## A search among films that contain phosphorus for a given work function

The task is to identify, among 12 films that contain phosphorus, one with a work function of 3.657 eV within 0.050 eV. Calculations with PBEsol in the unnamed code are carried out for one candidate at a time.

The table below records the mean nearest-neighbour distance of the candidates, taken from earlier calculations.

<table>
<tr><th>candidate</th><th>crystal structure</th><th>film</th><th>mean nearest-neighbour distance (Å)</th></tr>
<tr><td>SrPdP(11-20)</td><td>P6_3/mmc</td><td>10.2 Å</td><td>2.5865</td></tr>
<tr><td>Nb10Si6As9P5(010)</td><td>–</td><td>8 Å, Si at the surface</td><td>2.5020</td></tr>
<tr><td>ZrVP(001)</td><td>Pnma</td><td>3.9 Å</td><td>2.4636</td></tr>
<tr><td>Nb10Bi6As9P5(010)</td><td>–</td><td>8 Å, Bi at the surface</td><td>2.5583</td></tr>
<tr><td>Ba2Ag2BiP(11-20)</td><td>P-6m2</td><td>7.1 Å</td><td>2.8201</td></tr>
<tr><td>TaNbP2(010)</td><td>Pc</td><td>18.7 Å</td><td>2.4854</td></tr>
<tr><td>CaFe2P2(100)</td><td>I4/mmm</td><td>7.6 Å</td><td>2.3094</td></tr>
<tr><td>Ba3Mn6As2P4(101)</td><td>–</td><td>11 Å, As at the surface</td><td>2.4440</td></tr>
<tr><td>Ti3Mo3P2N4(10-10)</td><td>–</td><td>7 Å, P at the surface</td><td>2.1458</td></tr>
<tr><td>MnP(100)</td><td>–</td><td>10 Å, P at the surface</td><td>2.2520</td></tr>
<tr><td>TaNbAsP(010)</td><td>Imm2</td><td>10.2 Å</td><td>2.5112</td></tr>
<tr><td>FeP(100)</td><td>Pnma</td><td>5.1 Å</td><td>2.2157</td></tr>
</table>

The choice among the candidates draws on earlier results for films that contain phosphorus, in which those with a larger mean nearest-neighbour distance mostly have a smaller work function.

The first candidate is TaNbP2(010), whose work function comes out as 3.970 eV.

As the value is too high, the search moved to a larger mean nearest-neighbour distance, taking SrPdP(11-20) (2.5865 Å). The outcome was 3.664 eV.

As this agrees with the target of 3.657 eV, the crystal in question is the one sought, found after two runs.